### The strain along [010] under uniaxial stress needed for a set volume per atom of Ce2Br3Cl3 (Pm)

For Ce2Br3Cl3 (Pm), find the strain along [010] under uniaxial stress that gives a volume per atom of 29.227 Å³, within 0.020 Å³. Method PBE, program VASP 6.6.1. Only -3.6, -2.4, -1.2 and 0 % are available as settings.

The first setting, 0 %, gives 29.070 Å³.

Too low at the first run, which used the outermost setting. The next run therefore uses -2.4 % and gives 29.236 Å³.

The target of 29.227 Å³ is met within tolerance, so the search stops here.

For exactly 29.227 Å³, interpolation between runs gives about -2.27 %.